The aim is to find, among 11 crystals of four elements, one with an effective hole mass of 2.4 mₑ, give or take 0.1 mₑ. Candidates are calculated one by one with AM05 in SIESTA. Structure relaxation was done separately, with r2SCAN, ahead of the calculations reported here.

The table below shows each candidate's band gap, as found in earlier calculations.

| candidate | band gap (eV) |
|---|---|
| SrTiBi2O6 (R32) | 0.8 |
| SrTiAl2O6 (R32) | 1.9 |
| Ba3SrTa2O9 (P6_3/mmc) | 3.8 |
| BaHfSb2O8 (P-3m1) | 2.6 |
| AlInAg2Te4 (I-4) | 0.7 |
| Ti4PdPt3Sn4 (P-43m) | 0.7 |
| ZnCd5Te3Se3 (Cm) | 0.5 |
| NbAlPb2O6 (Amm2) | 1.4 |
| Cs2SrV4O12 (P4/mmm) | 2.6 |
| Zn2Cd3Se2S3 (R3m) | 0.9 |
| Ba2TiSnO6 (P4/mmm) | 2.3 |

For crystals of four elements, earlier data suggest the band gap and the effective hole mass mostly rise together: a larger band gap usually means a larger effective hole mass. This steers the search.

1. The first candidate is Zn2Cd3Se2S3, with an effective hole mass of 0.4 mₑ.
2. The result is below the target. Moving to a larger band gap, we try BaHfSb2O8 (2.6 eV), which gives 2.4 mₑ.

This crystal meets the target, so the search is done.